# Crystals of space group P3m1: locating a crystal by its minimum direct gap

Calculations with SCAN in GPAW, done one candidate at a time, were used to find which of 13 crystals of space group P3m1 has a minimum direct gap of 3.53 eV, within 0.10 eV. The input structures are PBEsol-relaxed.

Mean atomic mass is available for all candidates beforehand:

| candidate | mean atomic mass (u) |
|---|---|
| SiGe7 | 67.06 |
| Al2BSbP2 | 41.41 |
| Cd2SeS | 83.96 |
| GaAlN2 | 31.18 |
| LaAlO3 | 42.78 |
| AlGa2In3P6 | 58.06 |
| Al2BAs2P | 40.93 |
| SiGe | 50.36 |
| ScGaN2 | 35.67 |
| ScInN2 | 46.95 |
| ScGaInN3 | 45.25 |
| SiC | 20.05 |
| AlIn2N3 | 49.77 |

Among crystals of space group P3m1, a higher mean atomic mass has mostly gone with a smaller minimum direct gap in earlier results, so the search uses that.

Starting with Al2BSbP2, the minimum direct gap comes out as 1.69 eV.

Since the value is too low, a lower mean atomic mass is needed. SiC, with 20.05 u, gives 3.54 eV.

This crystal meets the target within the tolerance. Total: two runs.